### A target work function sought within films with (111) faces

The question addressed here is which of 10 films with (111) faces reaches a work function of 5.15 eV, with a tolerance of 0.09 eV. It is answered by calculating the work function with r2SCAN in the unnamed plane-wave code, candidate by candidate.

The following table lists the mean nearest-neighbour distance of the candidates, taken from previous calculations.

| candidate | crystal structure | film | mean nearest-neighbour distance (Å) |
|---|---|---|---|
| Cu9Ag6Au5(111) | – | 11 Å, Ag at the surface | 2.6129 |
| NiSi2(111) | fluorite | 9.3 Å | 2.2995 |
| Zn2Co3Pt15(111) | – | 11 Å, Zn at the surface | 2.6890 |
| La3In(111) | Cu3Au type | 5.9 Å | 3.3254 |
| CoSi2(111) | fluorite | 12.4 Å | 2.2810 |
| Ac3La(111) | Cu3Au type | 15.7 Å | 3.8028 |
| TiPt3(111) | Cu3Au type | 13.5 Å | 2.6589 |
| Ir(111) | fcc | 13.3 Å | 2.6882 |
| Th2Pb3Bi3(111) | – | 11 Å, Bi at the surface | 3.3239 |
| Ti3Ag(111) | Cu3Au type | 4.7 Å | 2.7502 |

Previous results for films with (111) faces suggest that the work function is mostly smaller when the mean nearest-neighbour distance is larger, and the candidates are chosen accordingly.

The search begins with Ir(111), for which the calculated work function is 5.52 eV. That is too high, so the next candidate has a larger mean nearest-neighbour distance: Ti3Ag(111), at 2.7502 Å. It gives 4.14 eV. With the value too low, Zn2Co3Pt15(111) is chosen next for its smaller mean nearest-neighbour distance of 2.6890 Å. The calculation returns 5.19 eV. This crystal therefore meets the target of 5.15 eV within the tolerance and is the one sought.